The bulk modulus of crystals of space group I-4m2 that contain nitrogen and the search for a match

There are 15 crystals of space group I-4m2 that contain nitrogen to choose from. We want one with a bulk modulus of 100.81 GPa, give or take 7.00 GPa. Each candidate is calculated in turn with PBEsol in VASP.

The formation energy of every candidate is already known from earlier calculations. Here they are.

| candidate | formation energy (eV/atom) |
|---|---|
| B3AsN2 | -0.3106 |
| AlIn2As2N | -0.0868 |
| Ga3AsN2 | -0.2504 |
| TiBN2Cl | -0.9311 |
| Al2InSbN2 | -0.2272 |
| AlSnBrN2 | -0.2496 |
| Al2GaAsN2 | -0.5638 |
| AlGa2As2N | -0.1922 |
| Al2InAsN2 | -0.4166 |
| Al2GaN3 | -1.2038 |
| AlIn2AsN2 | -0.2814 |
| HfBN2Cl | -1.2551 |
| GaB2PN2 | -0.3961 |
| In3P2N | -0.0261 |
| Hf2TiTaN4 | -1.7502 |

The choice follows a trend seen in earlier results for crystals of space group I-4m2 that contain nitrogen. In these crystals, the bulk modulus mostly falls as the formation energy rises. A higher formation energy usually means a lower bulk modulus.

The first candidate is B3AsN2. Its bulk modulus comes out at 256.09 GPa. Too high. AlIn2As2N has a higher formation energy, namely -0.0868 eV/atom, so it comes next. It gives 79.05 GPa. A straight line through the last two results puts the target at a formation energy of about -0.1143 eV/atom. Of the crystals left, AlGa2As2N comes closest, at -0.1922 eV/atom. It gives 90.60 GPa. Draw a straight line through the last two points. It reaches the target at a formation energy of roughly -0.2854 eV/atom. AlIn2AsN2, at -0.2814 eV/atom, is the closest match left. It gives 110.24 GPa. The result is above the target. We turn to a crystal with a higher formation energy: Al2InSbN2, at -0.2272 eV/atom. Its result is 104.17 GPa. So the search has found its crystal. It took five runs.